For ZnO (wurtzite), the strain along [0001] under uniaxial stress required for a band gap of 0.73 eV within 0.01 eV is located by successive PBE runs in FLEUR. Calculations are available only at the following settings: -2, -1, 0, +1 and +2 %.

The first setting, 0 %, yields 0.75 eV. The result is above the target. A single run does not indicate the direction, so +1 % is tested next, giving 0.72 eV. This lies within the tolerance, and the search ends. Interpolating between the calculated points, 0.73 eV is reached at about +0.67 %.